# Tuning of GaN (Pm-3n) toward a target band gap by means of the pressure

The pressure at which the band gap of GaN (Pm-3n) reaches 1.69 eV, within 0.02 eV, is determined from calculations with PBE in the unnamed plane-wave code. The settings accessible to the calculations are restricted to -2, 0, 0.3, 0.7, 3, 5, 7.5 and 10 GPa.

The first calculation, at 3 GPa, gives 1.58 eV. A second run is required because the first value lies below the target and a single point does not indicate the direction. At 0 GPa, 1.50 eV is obtained. A linear estimate from the last two runs places the target at about 7.12 GPa. The calculation is therefore performed at 7.5 GPa, the closest available setting, and yields 1.68 eV. The target value, 1.69 eV, is thus reached within the tolerance, and the search was stopped.